We look for a crystal among 11 crystals of space group P1 whose volume per atom is 24.054 Å³, to within 0.500 Å³. Candidates are calculated one by one with r2SCAN in the unnamed code.

For all candidates the mean atomic mass is already known. It is listed here.

| candidate | mean atomic mass (u) |
|---|---|
| Ga3In2AsN4 | 57.0 |
| AlGa4Sb3AsP | 77.7 |
| Al2Ga4As3P3 | 54.2 |
| Al3Ga2InAs6 | 65.4 |
| YInSiGeO7 | 37.9 |
| Si3GeO8 | 23.7 |
| Y5In3O12 | 49.0 |
| ZnCu2GeTe2Se2 | 84.8 |
| Cs4GeSnI7Cl5 | 99.4 |
| SiGeSnO6 | 35.0 |
| Si9Ge3N16 | 24.8 |

Earlier results for crystals of space group P1 show that those with a higher mean atomic mass mostly have a larger volume per atom. This guides the choice of the next candidate.

For the first candidate, Ga3In2AsN4, the volume per atom comes out as 14.807 Å³.

Since the value falls short of the target, ZnCu2GeTe2Se2 was taken next because of its higher mean atomic mass of 84.8 u. The result is 24.385 Å³.

So this is the crystal that was looked for, and no further candidates need to be checked.